Searching among films with (010) faces for a crystal with a chosen work function

Target for this search: a work function of 5.00 eV, within 0.05 eV, among 10 films with (010) faces. Candidates are calculated in turn with LDA in GPAW.

Listed here is mean nearest-neighbour distance for the candidates, as found in earlier calculations.

```
candidate	crystal structure	film	mean nearest-neighbour distance (Å)
Ti2TaSi2Ge(010)	–	8 Å, Ta at the surface	2.5112
TiVSi4(010)	Amm2	5.1 Å	2.4487
NiPdSi2(010)	Pmn2_1	16.0 Å	2.3117
Nb2S5(010)	Pmmn	22.6 Å	2.2491
TaNbN2(010)	Imm2	7.2 Å	2.0827
AuSe(010)	C2/m	7.5 Å	2.4954
TaSiGe(010)	Fdd2	8.7 Å	2.5708
TiTaGe2(010)	Amm2	7.5 Å	2.5978
HfTiGe2(010)	Amm2	3.8 Å	2.6447
TiSiGe(010)	Fdd2	8.5 Å	2.5280
```

Guiding the choice is a rule from earlier results for films with (010) faces: as mean nearest-neighbour distance rises, work function mostly falls. A first calculation on TiTaGe2(010) yields 4.00 eV. The value lies below the target. A candidate with a smaller mean nearest-neighbour distance is needed. NiPdSi2(010), at 2.3117 Å, gives 4.97 eV. This crystal is the one that was looked for, and the search ends here.